Searching among crystals of space group R3m that contain phosphorus for a given elastic constant C11

Which of 12 crystals of space group R3m that contain phosphorus has an elastic constant C11 of 115.01 GPa, within 1.00 GPa? To answer this, we calculate the elastic constant C11 of one candidate after another with GFN1-xTB in tblite.

For each candidate, the mean nearest-neighbour distance has already been calculated. The table gives these values.

\begin{tabular}{lr}
\hline
candidate & mean nearest-neighbour distance (Å) \\
\hline
GaInP2 & 2.4521 \\
In4P3N & 2.4548 \\
Al7As5P2 & 2.3967 \\
Al2Ga3As2P3 & 2.4218 \\
Al2GaIn4P7 & 2.4741 \\
Al5As4P & 2.4015 \\
In7As5P2 & 2.6064 \\
AlIn6As3P4 & 2.5462 \\
Ga7As5P2 & 2.4704 \\
B4SbAs2P & 2.0314 \\
Al2GaInP4 & 2.4143 \\
Al3GaIn3P7 & 2.4574 \\
\hline
\end{tabular}

Earlier results for crystals of space group R3m that contain phosphorus show that those with a larger mean nearest-neighbour distance mostly have a lower elastic constant C11. This guides the choice of the next candidate.

We begin with Al7As5P2, for which the calculation gives 116.62 GPa. As the result is too high, we proceed to Al5As4P, whose mean nearest-neighbour distance of 2.4015 Å is larger. The calculation gives 114.97 GPa. The value is within the tolerance of the target, and this crystal is the one sought.